The aim was a mean nearest-neighbour distance of 2.655 Å for NbSnSe4 (single layer), to within 0.001 Å, by adjusting the biaxial strain in its plane. The calculations used PET-OMat-S in UPET. Runs are possible at 0, +1, +2 and +3 % and at no other settings.

At +2 %, the calculation gives 2.653 Å.

Because stretching a crystal usually moves its atoms apart, and the current value is too low, the appropriate next step is +3 %. The run there gives 2.658 Å. The search ends without a suitable setting. The target of 2.655 Å lies between the results for +2 % and +3 %, which are neighbouring settings, but neither result falls within the tolerance. The closer of the two is +2 %, with 2.653 Å. A linear interpolation between the two results reaches the target at roughly +2.4 %.